Searching crystals that contain germanium for a wanted band gap

Target: a band gap of 2.728 eV, within 0.200 eV, among 11 crystals that contain germanium. Each candidate is calculated separately with mBJ in VASP. These runs start from structures that PBEsol had already relaxed.

Known mean atomic mass for all candidates:

```
candidate	mean atomic mass (u)
MgGeO3 (R-3)	29
GeO2 (P3_121)	35
ScTaGe2O6 (P4/mmm)	47
Si5Ge2 (Cm)	41
GeSnO4 (Pmn2_1)	43
Hf3Ge3N8 (Pm)	62
GeBi2Te4 (I-4m2)	143
Li2MgGeO4 (C2/m)	22
HfSi2GeO8 (C2/m)	36
Ge2SiN4 (P2_1/m)	33
GeC (wurtzite)	42
```

Among crystals that contain germanium, a higher mean atomic mass has mostly gone with a smaller band gap in earlier results, so the search uses that as a guide. Starting with MgGeO3, the calculated band gap is 5.872 eV. The result is above the target, so the next candidate should have a higher mean atomic mass. ScTaGe2O6 has 47 u and comes out at 1.904 eV. A straight line through the last two results puts the target at a mean atomic mass of about 43 u. Among the remaining candidates, GeSnO4 comes nearest, at 43 u. It gives 2.752 eV. That matches the target of 2.728 eV, and the search is done after three runs.